Finding the share of Ca replaced by Li that gives Ca (fcc) a chosen lattice parameter a

We look for the share of Ca replaced by Li that brings the lattice parameter a of Ca (fcc) to 4.28 Å within 0.06 Å, using PBEsol in Quantum ESPRESSO 7.5. Only 0, 25, 75 and 100 % are available as settings for the runs.

We start at 25 % and obtain 5.25 Å.

The result lies above the target. To find the direction, we run at 100 %, which yields 4.32 Å. That is close enough to the target 4.28 Å, and the search ends. It takes two runs in total.